### Selecting among crystals that contain nickel by net spin moment per atom

This section records a search among 12 crystals that contain nickel for one with a net spin moment per atom of 0.520 μB, with a tolerance of 0.030 μB. Candidates are calculated one after another with PBE using VASP 6.6.1. Earlier calculations provide the volume per atom of every candidate, as listed in the following table.

\begin{tabular}{lrr}
\hline
candidate & structure & volume per atom (Å³) \\
\hline
Y3Co9Ni4B2 & P6/mmm & 12.8 \\
HfCrNi2B2 & P-62m & 10.7 \\
MnAl4Co4Ni11 & P4/mmm & 11.3 \\
Mn6Ni16P7 & Fm-3m & 11.4 \\
K2CoNiO4 & P-3m1 & 11.7 \\
La6Al16CoNi6 & Fm-3m & 17.8 \\
Ti13Ta9Ni8 & R3m & 16.0 \\
LaCd4Ni2 & P4\_2/mnm & 20.4 \\
V6Ga16Ni7 & Fm-3m & 14.2 \\
Mn2ZnNi & P4/mmm & 13.2 \\
Mn2Al4NiAg & Pmmm & 13.7 \\
Y3Ni2SiGe & Pbcm & 19.3 \\
\hline
\end{tabular}

Previous work on crystals that contain nickel shows that a larger volume per atom usually goes with a smaller net spin moment per atom. Within crystals that contain nickel, this serves as a guide when choosing which candidate to calculate.

The search starts with Ti13Ta9Ni8, which gives 0.000 μB. This is too low, so the next candidate has a smaller volume per atom: Y3Co9Ni4B2, with 12.8 Å³. It gives 0.503 μB. The search therefore ends here, after two runs, with this crystal as the answer.